The question here is at which pressure the change in volume per atom of CuAu (P4/mmm) reaches −3.1 %, within 0.2 %. Calculations with PBEsol in VASP answer it. Keep in mind that we can only run the calculations at 3, 6, 9 and 12 GPa, so the answer has to be one of those settings.

A first run at 9 GPa gives −4.5 %. The value is too low, but a single run cannot show which way the setting should change. A second run at 6 GPa gives −3.2 %. Since this is within the tolerance, the search is finished, with two runs in total.